**Finding the pressure that gives ZrN (rock salt) a chosen product of resistivity and mean free path**

For ZrN (rock salt), what pressure gives a product of resistivity and mean free path of 6.538 ×10⁻¹⁶ Ω m² within 0.010 ×10⁻¹⁶ Ω m²? Calculations with r2SCAN, done in the unnamed plane-wave code, will tell us. Keep in mind that the search is limited to the settings 0, 4, 8 and 16 GPa, because runs can only be carried out at these.

A first run at 0 GPa returns 6.685 ×10⁻¹⁶ Ω m². We started at the edge of the range of settings. That result was too high, which left only the settings on one side as candidates. Of these, 4 GPa came next, with a result of 6.609 ×10⁻¹⁶ Ω m².

Drawing a straight line through the last two results, we expect the target near 7.7 GPa. We take the closest setting we can, 8 GPa, and get 6.544 ×10⁻¹⁶ Ω m². This meets the target within the tolerance, and the search stops here. All together, three runs were made.